Aim: the biaxial strain in the (001) plane that brings the volume per atom of V3In3N8 (Pm) to 15.23 Å³, within 0.02 Å³. Method: PBE in VASP. I can run the calculations only at the following settings: 0, +1.2, +2.4 and +3.6 %.

I begin with a run at 0 % and obtain 14.97 Å³.

The result so far is too low. Since stretching a crystal usually gives it more volume, I move to +2.4 %, which gives 15.23 Å³.

This is close enough to 15.23 Å³, so no further run is needed.